Selecting a crystal by maximum zone-centre phonon frequency without LO shift among crystals that contain titanium

This search looks among 11 crystals that contain titanium for a maximum zone-centre phonon frequency without LO shift of 255.9 cm⁻¹, within 10.0 cm⁻¹, calculating one candidate at a time with PET-OMAD-S in UPET.

Each candidate's mean nearest-neighbour distance, known from earlier calculations, is given in the following table.

```
candidate	mean nearest-neighbour distance (Å)
Ti2NbAl5 (P4/mmm)	2.7659
TiInAg2 (Heusler)	2.8326
TiNbGe2 (Cmmm)	2.5934
ZrTi4N5 (I4/m)	2.0852
TiTaCu2 (P-6m2)	2.7224
Ti3WSi2Ge2 (Pmm2)	2.6281
Ti3P2Te3 (P-62m)	2.7046
TiTe2 (Fd-3m)	2.7492
TiTa (Cmmm)	2.7923
TiN (zinc blende)	1.9697
Ba2ZrTiTe6 (P-3m1)	2.9720
```

In earlier results for crystals that contain titanium, crystals with a larger mean nearest-neighbour distance mostly show a lower maximum zone-centre phonon frequency without LO shift, and the candidates are chosen accordingly.

For the first candidate, Ti3P2Te3, the result is 294.5 cm⁻¹. Too high. Next comes TiTa, whose mean nearest-neighbour distance is larger at 2.7923 Å, and it gives 187.0 cm⁻¹. Drawing a straight line through the last two results points to a mean nearest-neighbour distance of about 2.7361 Å. TiTe2, with 2.7492 Å, is nearest among those left and gives 258.7 cm⁻¹. Here the result falls within the tolerance, identifying this crystal as the one looked for.